### Identifying a crystal of suitable elastic constant C12 among crystals that contain zinc

Among 9 crystals that contain zinc, the aim is to find one whose elastic constant C12 equals 40.58 GPa to within 3.00 GPa. Candidates are calculated one after another with SevenNet-0 in SevenNet.

The following table reports the mean nearest-neighbour distance of each candidate from earlier calculations.

| candidate | structure | mean nearest-neighbour distance (Å) |
|---|---|---|
| ZnIn4CdO8 | F-43m | 2.16 |
| Zn3HgO4 | P3m1 | 2.03 |
| HfZnO3 | R3c | 2.03 |
| Zn2In2CdO6 | R3m | 2.07 |
| Ca2ZnCdO4 | P4/mmm | 2.34 |
| Zn6TeSe5 | P3m1 | 2.50 |
| ZnAgSbO4 | I-4 | 1.99 |
| K2ZrZnSe4 | F-43m | 2.95 |
| Sr2Mn2ZnSn3 | I4mm | 2.89 |

Among crystals that contain zinc, a larger mean nearest-neighbour distance mostly goes with a smaller value of elastic constant C12, according to earlier results. The search makes use of this.

1. Starting with Sr2Mn2ZnSn3, the elastic constant C12 is found to be 21.01 GPa.
2. Too low a value calls for a smaller mean nearest-neighbour distance, so Ca2ZnCdO4 (2.34 Å) follows. It gives 80.50 GPa.
3. Too high a value calls for a larger mean nearest-neighbour distance, so Zn6TeSe5 (2.50 Å) follows. It gives 44.67 GPa.

Taken together with the rule that guided the search, the results so far place the mean nearest-neighbour distance of the wanted crystal between 2.50 Å and 2.89 Å. None of the untried candidates has a mean nearest-neighbour distance in that interval, so the search ends here after three runs. The closest result was that of Zn6TeSe5, at 44.67 GPa.